The task is to find, among 11 crystals of space group P-3m1 that contain selenium, a crystal whose elastic constant C13 is 37 GPa to within 1 GPa. Each candidate is calculated in turn with PET-MAD-S 1.6, using UPET.

The table below lists the formation energy of every candidate, taken from earlier calculations.

| candidate | formation energy (eV/atom) |
|---|---|
| P3Se2S | 0.44 |
| Ge2PbSe3 | -0.30 |
| Mg2PbSe3 | -1.17 |
| As3Se2S | 0.24 |
| Cd2PbSe2S | -0.67 |
| Ba2NbSbSe6 | -1.26 |
| Ag3Bi2PSe6 | -0.17 |
| Y2GaInSe6 | -1.03 |
| Sb3Se2S | 0.06 |
| ZnPb2Se3 | -0.60 |
| CdPb2Se3 | -0.67 |

For crystals of space group P-3m1 that contain selenium, earlier results suggest that a higher formation energy mostly goes with a higher elastic constant C13. This trend helps us decide which candidate to try next.

The calculation for Y2GaInSe6, our first candidate, yields 39 GPa. The result lies above the target. Following the rule of thumb, we pick a crystal whose formation energy is lower, namely Mg2PbSe3 (-1.17 eV/atom), and obtain 37 GPa. The calculation for Mg2PbSe3 gives 37 GPa, within the tolerance, so we stop here after two runs.